The search covers 12 films that contain arsenic and looks for a band gap of 2.0 eV within 0.1 eV. Each candidate is calculated in turn with PBEsol in GPAW.

The table lists the mean nearest-neighbour distance for each candidate, taken from earlier calculations.

| candidate | crystal structure | film | mean nearest-neighbour distance (Å) |
|---|---|---|---|
| AlGa2As2P(11-20) | P3m1 | 10.0 Å | 2.4001 |
| AlAs(110) | zinc blende | 16.1 Å | 2.4489 |
| KFe2As2(101) | I4/mmm | 7.1 Å | 2.4983 |
| KSnAs(10-10) | P6_3mc | 3.6 Å | 2.7818 |
| Zn2AsI(11-20) | P3m1 | 8.3 Å | 2.4427 |
| NaZnAs(100) | P4/nmm | 4.1 Å | 2.5727 |
| Al2AsP(100) | Pmn2_1 | 3.9 Å | 2.3318 |
| Li2AlCuAs2(11-20) | R3m | 8.3 Å | 2.4382 |
| Ga2InAs3(100) | Imm2 | 6.1 Å | 2.4856 |
| YAs(001) | rock salt | 5.8 Å | 2.8399 |
| Al5Sb2As3(11-20) | – | 9 Å, Sb at the surface | 2.5915 |
| CaYAsS(110) | P4/mmm | 5.7 Å | 2.8046 |

Earlier results for films that contain arsenic indicate that those with a larger mean nearest-neighbour distance mostly have a smaller band gap, and the search uses this. First, Al5Sb2As3(11-20) is calculated. Its band gap is 0.0 eV. Next, with a smaller mean nearest-neighbour distance: Al2AsP(100) (2.3318 Å), giving 2.0 eV. With this crystal the target 2.0 eV is met, and the search ends after two runs.